Search over biaxial strain in the (001) plane for a target minimum direct gap of Cu2SiS3 (Cmc2_1)

Search over biaxial strain in the (001) plane for Cu2SiS3 (Cmc2_1). Target minimum direct gap: 1.397 eV within 0.008 eV. Each run is a PBEsol+D3(BJ) calculation in Quantum ESPRESSO. Geometry relaxation was done separately, using HSE06. Calculations can be done for -3, -2, -1 and 0 % and for no other settings.

Run 1, at 0 %: 1.470 eV.

An extreme setting was used for the first run. The value it gave was too high. The search can only move one way from there. -1 % came next. It gave 1.456 eV.

The change was in the right direction. A further step to -2 % gives 1.399 eV.

The value is within the tolerance. The target was 1.397 eV. Runs made: three runs.